## Tuning the maximum atomic spin moment of VPt3 (I4/mmm) by share of Pt replaced by Au

Target: maximum atomic spin moment of 0.500 μB for VPt3 (I4/mmm), within 0.010 μB. Setting to vary: share of Pt replaced by Au. Calculations with PBEsol in the unnamed code. We can compute at 0, 3.7, 6.67 and 16.67 % and at no other settings.

First calculation at 16.67 % gives 0.787 μB. The value from the first run was too high. That run was already at an end of the available settings. So the search moves to the one side left. Next is 3.7 %, with 0.626 μB. Closer, still short. Further to 0 %. Result: 0.504 μB. That is within the tolerance. We stop here.